Using Quantum ESPRESSO 7.5 with PBE, the elastic constant C11 is calculated for one of 15 crystals of space group P3m1 that contain sulfur after another, until one comes within 1 GPa of 80 GPa.

Earlier calculations already give the mean nearest-neighbour distance for every candidate, as listed here.

```
candidate	mean nearest-neighbour distance (Å)
Zn4TeSe2S	2.46
MgZn2HgS4	2.41
ZnCdSeS	2.44
BeCdSeS	2.31
MgCdSeS	2.52
CaZnCdS3	2.49
ZnCdHgS3	2.47
MgZn2CdS4	2.40
LaLuSO2	2.23
LaBiS3	2.84
Mg3Se2S	2.53
Mg3HgS4	2.48
Ca2Zn2SeS3	2.51
ZnBeS2	2.18
Mg3HgSeS3	2.51
```

Earlier results for crystals of space group P3m1 that contain sulfur show that those with a larger mean nearest-neighbour distance mostly have a lower elastic constant C11, which helps guide the choice.

1. The search starts with Ca2Zn2SeS3, which gives 63 GPa.
2. That is below the target. Next comes MgZn2CdS4, with a smaller mean nearest-neighbour distance of 2.40 Å, and it gives 93 GPa.
3. Drawing a straight line through the two latest results, the target should lie near a mean nearest-neighbour distance of 2.45 Å. The closest remaining candidate is Zn4TeSe2S (2.46 Å), which yields 91 GPa.
4. That is too high, so the next candidate has a larger mean nearest-neighbour distance: CaZnCdS3, with 2.49 Å. It gives 69 GPa.
5. The value falls short, so the search turns to ZnCdHgS3, whose mean nearest-neighbour distance is smaller at 2.47 Å. Its result is 84 GPa.
6. To bring the value down, a crystal with a larger mean nearest-neighbour distance is needed. Mg3HgS4, with a mean nearest-neighbour distance of 2.48 Å, gives 80 GPa.

The result falls within the tolerance, so this crystal is the answer and no more candidates need checking.